Finding a crystal with a wanted in-plane Young's modulus among single layers

An in-plane Young's modulus of 97.4 N/m, within 4.0 N/m, is wanted from one of 15 single layers. Calculations with GFN1-xTB in tblite test the candidates one after another.

Earlier calculations give the mean nearest-neighbour distance of each candidate:

| candidate | mean nearest-neighbour distance (Å) |
|---|---|
| WMoSeS3 | 2.4397 |
| Si3C5 | 1.6102 |
| PtSe2 | 2.5385 |
| WMoSe4 | 2.5331 |
| MoSeS | 2.5016 |
| SiGe3C4 | 1.8572 |
| Mo3Se5S | 2.5307 |
| BAs | 1.9330 |
| B3PN2 | 1.5390 |
| ZrSeS | 2.5766 |
| WMoS4 | 2.4237 |
| ZrSe2 | 2.6653 |
| Mo3SeS5 | 2.4695 |
| NbSe2 | 2.5453 |
| MoS2 | 2.4596 |

A guide for single layers: when the mean nearest-neighbour distance is larger, the in-plane Young's modulus is mostly lower. Earlier results show this.

First comes MoS2, with a result of 78.8 N/m. That is too low. So we take a crystal with a smaller mean nearest-neighbour distance: WMoS4, at 2.4237 Å. It gives 95.4 N/m. The target was 97.4 N/m, and this crystal meets it. We stop after two runs.